This search varies the biaxial strain in the (001) plane for IrMoO5 (Amm2). The target is a volume per atom of 13.5 Å³, give or take 0.1 Å³. The calculations use PBE in CP2K. The settings available for runs are -1.5, 0, +1.5 and +3 %, and no others.

We start at −1.5 %. The result is 12.9 Å³.
The current value is too low. The next setting follows from physics, because stretching a crystal usually gives it more volume. We choose 0 %. It yields 13.2 Å³.
Drawing a straight line through the last two results gives about +1.5 %. The nearest setting we can use is +1.5 %. There the value is 13.5 Å³.
This falls within the tolerance of the target value, 13.5 Å³. The search ends after three runs.